We are looking for a crystal with a substitution energy of −1.68 eV, within 0.10 eV, among 8 point defects in crystals that contain carbon. The substitution energy of each candidate is calculated with MACE-MPA-0 in MACE, one by one. Previous calculations provide a starting point: the change in volume per atom of each candidate, shown here.

```json
[
  {"candidate": "Ta4CN", "crystal structure": "P-3m1", "defect": "S-doped, cell of 24 atoms", "change in volume (%)": 2.7},
  {"candidate": "Zr8CN7", "crystal structure": "C2/m", "defect": "O-doped, cell of 32 atoms", "change in volume (%)": 0.1},
  {"candidate": "Hf2CN", "crystal structure": "C2/m", "defect": "B-doped, cell of 32 atoms", "change in volume (%)": 0.8},
  {"candidate": "Zr2CN", "crystal structure": "P4/mmm", "defect": "O-doped, cell of 32 atoms", "change in volume (%)": 0.1},
  {"candidate": "SiC", "crystal structure": "P6_3mc", "defect": "B-doped, −1% biaxial strain in the (0001) plane, cell of 32 atoms", "change in volume (%)": 0.4},
  {"candidate": "LaCO", "crystal structure": "C2/m", "defect": "P-doped, cell of 24 atoms", "change in volume (%)": 1.9},
  {"candidate": "Ta3AlC2", "crystal structure": "P6_3/mmc", "defect": "O-doped, cell of 48 atoms", "change in volume (%)": 0.3},
  {"candidate": "Ti5C2N3", "crystal structure": "C2/m", "defect": "P-doped, cell of 30 atoms", "change in volume (%)": 2.9}
]
```

Previous results give us a rule of thumb for point defects in crystals that contain carbon. When their change in volume per atom is larger, their substitution energy is mostly higher too, and this guides the choice.

We start with B-doped Hf2CN, which comes out at 1.28 eV.

That is too high, so the next pick has a smaller change in volume per atom: O-doped Zr8CN7, at 0.1 %. It gives −1.67 eV.

That settles it: this crystal is the one we were after.